## Search among crystals of three elements for a target volume per atom

Calculations with HSE06 in the unnamed plane-wave code are run on 12 crystals of three elements, one after the other, until one has a volume per atom of 9.18 Å³ within 0.90 Å³. For each candidate, the mean atomic mass is known in advance. The values are:

```json
[
  {"candidate": "LiInSn (half-Heusler)", "mean atomic mass (u)": 80.16},
  {"candidate": "Co3InN (Pm-3m)", "mean atomic mass (u)": 61.13},
  {"candidate": "TaMoC2 (Pmm2)", "mean atomic mass (u)": 75.23},
  {"candidate": "Al2CuIr (Heusler)", "mean atomic mass (u)": 77.43},
  {"candidate": "AlAgTe2 (P3m1)", "mean atomic mass (u)": 97.51},
  {"candidate": "Al3CoNi2 (P-3m1)", "mean atomic mass (u)": 42.88},
  {"candidate": "Al2In3P5 (R3m)", "mean atomic mass (u)": 55.33},
  {"candidate": "Ni3PdSi8 (Pm-3m)", "mean atomic mass (u)": 42.26},
  {"candidate": "MgCdTe2 (P-4m2)", "mean atomic mass (u)": 97.98},
  {"candidate": "AlCuS2 (I-42d)", "mean atomic mass (u)": 38.66},
  {"candidate": "AlIn3Sb4 (P3m1)", "mean atomic mass (u)": 107.31},
  {"candidate": "Ti2CN (Pnnm)", "mean atomic mass (u)": 30.44}
]
```

Earlier data on crystals of three elements show a trend. A higher mean atomic mass mostly comes with a larger volume per atom.

The first candidate is TaMoC2. Its volume per atom comes out at 10.75 Å³. The result exceeds the target. We move to Co3InN, with a lower mean atomic mass of 61.13 u, and get 11.09 Å³. Co3InN did not follow the expected trend. Its result moved away from the target, so the mean atomic mass does not explain everything. The search continues. To bring the value down, a crystal with a lower mean atomic mass is chosen. This is Al2In3P5 (55.33 u), which gives 23.54 Å³. For Al2In3P5, the value moved the wrong way. The mean atomic mass is therefore not the only factor. The search goes on. To bring the value down, a crystal with a lower mean atomic mass is chosen. This is Ti2CN (30.44 u), which gives 9.69 Å³. This meets the target of 9.18 Å³. The search ends here.